# Finding the pressure that gives Si7Sn9 (P3m1) the wanted lattice parameter c

Let's find, for Si7Sn9 (P3m1), the pressure at which the lattice parameter c is 27.902 Å, allowing 0.040 Å either way. The calculations are done with PBEsol in SIESTA 5.4.2. Before guessing, remember that the setting can only be 0, 2, 4 and 6 GPa, because those are the runs we are able to do.

Starting with 0 GPa, the result is 28.438 Å. So far the result is too high. We know that pressure usually shortens the lattice parameters. That points us to 2 GPa, which comes out at 28.158 Å.

A linear estimate from the last two runs points to about 3.8 GPa. Taking the nearest available setting, 4 GPa, we get 27.927 Å. Close enough to 27.902 Å, and the search ends after three runs.